### Finding the biaxial strain in its plane that sets the film height of BiSbTe3 (single layer)

Task: find the biaxial strain in its plane at which BiSbTe3 (single layer) has a film height of 7.62 Å, within 0.02 Å. The runs use PBEsol in VASP 6.6.1. Runs are possible only at -3, -1.5, 0, +1.5 and +3 %.

The first run is at 0 %. It gives 7.43 Å. This is below the target. With only one run, the direction is unclear. So we also run at −3 %. The result is 7.66 Å. One result at −3 % and one at 0 % lie on either side of the target. So we run at −1.5 %. The result is 7.55 Å. The target 7.62 Å lies between the results for −3 % and −1.5 %. Neither result is within the tolerance. The closest is −3 %, with 7.66 Å. A straight line between the two results reaches the target at about −2.5 %.